Finding the pressure at which SrTi2PbO6 (I-42m) reaches a target lattice parameter a

We want a lattice parameter a of 5.41 Å for SrTi2PbO6 (I-42m), within 0.01 Å. The setting to change is the pressure. All runs are PBEsol calculations in GPAW 26.7.0. The available settings are 0, 4, 8, 12 and 16 GPa. Runs at any other setting are not possible.

At 0 GPa, the first run gives 5.52 Å. From physics we know that pressure usually shortens the lattice parameters. The current value is too high, so we move to 8 GPa. The result is 5.44 Å. By a straight line through the last two runs, the target lies near 11.0 GPa. The nearest setting is 12 GPa. It yields 5.41 Å. We have reached the target. The setting is 12 GPa, and the value is 5.41 Å.